# Selecting from crystals of four elements by formation energy

Among 13 crystals of four elements, we seek one with a formation energy of -1.8775 eV/atom (within 0.0800 eV/atom). Candidates are calculated singly, with PBEsol in VASP, until one meets this.

The following table shows the volume per atom of the candidates, as found in earlier calculations.

```
candidate            volume per atom (Å³)
Mg4GeSnO8 (P3m1)                   11.541
Ni5Pt3Si5Ge3 (Pm)                  13.530
TiTaV2Ge2 (P4mm)                   14.782
ZnCd3SeS3 (Cm)                     24.131
Mg2CrSeO8 (Amm2)                   12.139
ZrHfPd2Si4 (Pm)                    15.881
Y3SiGeF (Pmm2)                     22.854
NdInSO (P4/nmm)                    19.574
CsLaSi2O6 (P4/mmm)                 10.728
Ti3NbSi2Ge2 (Pmmm)                 15.188
SrLi2Nb2O7 (I4/mmm)                11.678
Zr2HfMoSi4 (Pmmm)                  16.462
BaNb2PbO6 (Fm-3m)                  13.329
```

Among crystals of four elements, a larger volume per atom has mostly gone together with a higher formation energy in earlier results, and this is used to choose among the candidates.

1. For the first candidate, ZrHfPd2Si4, the formation energy comes out at -0.5706 eV/atom.
2. The result is above the target. We therefore move to a smaller volume per atom and take Mg4GeSnO8 (11.541 Å³), which gives -2.2795 eV/atom.
3. Assuming a straight line through the last two results gives an estimated volume per atom of 12.562 Å³. Of the candidates still open, Mg2CrSeO8, with 12.139 Å³, is closest. It gives -1.8605 eV/atom.

This crystal meets the requirement, and the search is complete.